The Young's modulus of crystals that contain tin and the choice of a crystal

Which of 10 crystals that contain tin reaches a Young's modulus of 79.9 GPa, within 9.0 GPa? Each candidate is calculated in turn with PBEsol in VASP.

The table below lists the mean nearest-neighbour distance of every candidate, taken from earlier calculations.

| candidate | structure | mean nearest-neighbour distance (Å) |
|---|---|---|
| SnTe | R3m | 3.13 |
| ZnNiSn2 | P-3m1 | 2.55 |
| SnO2 | Pbca | 2.05 |
| VCo2Sn | Heusler | 2.57 |
| Si4SnC5 | I-4 | 1.91 |
| SiSnC2 | R3m | 1.95 |
| SiGe2SnO8 | Immm | 1.85 |
| ZnSnO3 | R32 | 2.03 |
| Si5Sn2Pb | Cmm2 | 2.48 |
| BaSn2PbO6 | P4/mmm | 2.22 |

Earlier results for crystals that contain tin show that those with a larger mean nearest-neighbour distance mostly have a lower Young's modulus. The choice of candidate follows this rule.

1. First, BaSn2PbO6 is calculated, giving 226.2 GPa.
2. Since the result is too high, VCo2Sn is taken next, with its larger mean nearest-neighbour distance of 2.57 Å. It gives 187.9 GPa.
3. Since the result lies above the target, the next candidate should have a larger mean nearest-neighbour distance. The choice is SnTe (3.13 Å), giving 75.7 GPa.

This crystal is therefore the one sought, found after three runs.